The task is to find, among 11 crystals that contain gold, a crystal with a mean nearest-neighbour distance of 2.8978 Å, to within 0.0400 Å, calculating one candidate at a time with PET-MAD-S 1.6 in UPET. Here is the mean atomic mass for each candidate, known before we start:

| candidate | structure | mean atomic mass (u) |
|---|---|---|
| GaAuGeTe4 | I-4 | 121 |
| MgAuPd2 | P4_2/mmc | 109 |
| InCuAgAu | P4/mmm | 121 |
| LiAuPd2 | Heusler | 104 |
| Ba2Au2CS | P-6m2 | 119 |
| LiAuO | Fddd | 73 |
| AuCSN | P6_3mc | 64 |
| AuSbS2 | C2/m | 96 |
| NbAu3 | P4/mmm | 171 |
| In2Ag9Au | Cmmm | 116 |
| ZnAu2SnSe3S | Cm | 106 |

What guides the choice is a trend in earlier results for crystals that contain gold: where the mean atomic mass is higher, the mean nearest-neighbour distance is mostly larger too. The first candidate is ZnAu2SnSe3S, with a mean nearest-neighbour distance of 2.4228 Å. The value is too low. The next choice is therefore InCuAgAu, which has a higher mean atomic mass of 121 u, and its result is 2.7779 Å. Since that is too low, NbAu3, with a higher mean atomic mass of 171 u, is next. Result: 2.8851 Å. So the search stops here, since this crystal is the one we were after, found after three runs.